We want the thickness of a film with (11-20) faces at which Cd2PI (P3m1) has a minimum direct gap of 1.50 eV, give or take 0.08 eV. To find it we run PBEsol calculations with VASP 6.6.1. Now, runs can be done at 4.3, 6.5, 8.7 and 10.9 Å, but not at any other setting.

Our opening run at 8.7 Å yields 1.34 eV. That is too low, and from a single run we can't tell which way to move, so the second run goes at 6.5 Å. It gives 1.54 eV. That result is within the tolerance, and the search ends.